The task is to find the strain along [010] under uniaxial stress that brings the transverse strain of Pt4Te2Se3S3 (Pm) to 0.4 %, within 0.1 %. Each run is a calculation with PBEsol in VASP. Runs are possible only at the settings -1.6, -0.8, +0.8 and +1.6 %.

At +1.6 %, the calculation gives -0.8 %. Physics helps here: a crystal that is stretched in one direction usually shrinks across it. The current value is too low. So we move to -0.8 %. Its result is 0.4 %. That is close enough to 0.4 %. No further run is needed.